### Finding the biaxial strain in the (0001) plane that gives GaAlN2 (P3m1) a chosen strain normal to the plane

We want to know at which biaxial strain in the (0001) plane the strain normal to the plane of GaAlN2 (P3m1) comes to -0.686 %, allowing a deviation of 0.070 %. Calculations with PBE in VASP give the answer. Calculations are available at -1.5, -0.75, +0.75 and +1.5 % and at no other settings.

At -1.5 %, the first run gives a value of 0.685 %.

We know that a crystal that is stretched in a plane usually gets thinner across it. With the current value too high, this points to +0.75 % as the next setting, which gives -0.372 %.

A straight line through the last two runs reaches the target at about +1.42 %. The nearest available setting is +1.5 %, which gives -0.720 %.

Since this is close enough to -0.686 %, the search is complete.